We ask at which strain along [1-100] under uniaxial stress the volume per atom of SrAl2GaSi (P-3m1) reaches 23.29 Å³, within 0.02 Å³. r2SCAN calculations in VASP answer this. Calculations are available only at -2, -1, 0, +1 and +2 %.

The first run, at 0 %, gives 23.20 Å³. So far the value is too low. The next setting is +2 %, chosen because stretching a crystal usually gives it more volume. It gives 23.37 Å³. The last two runs suggest, by a straight line, about +1.1 %. The closest setting we can use is +1 %. It yields 23.28 Å³. The target is reached within the tolerance. In total, three runs were made.

All runs described above are listed below in order.

| strain (%) | volume per atom (Å³) |
|---|---|
| 0 | 23.20 |
| 2 | 23.37 |
| 1 | 23.28 |